To establish the biaxial strain in the (0001) plane that gives Ti4AlGeC2 (P-6m2) a volume per atom of 14.199 Å³ (tolerance 0.040 Å³), a series of PBE calculations was performed with Quantum ESPRESSO 7.5. Runs are available at -1.2, 0, +1.2 and +2.4 % and at no other settings.

We began at +1.2 %, which yielded 13.958 Å³.

The next setting, +2.4 %, was selected on physical grounds: the value so far was too low, and stretching a crystal usually gives it more volume. This run gave 14.206 Å³. The result is within the tolerance, and no further runs were needed. In total the search took two runs.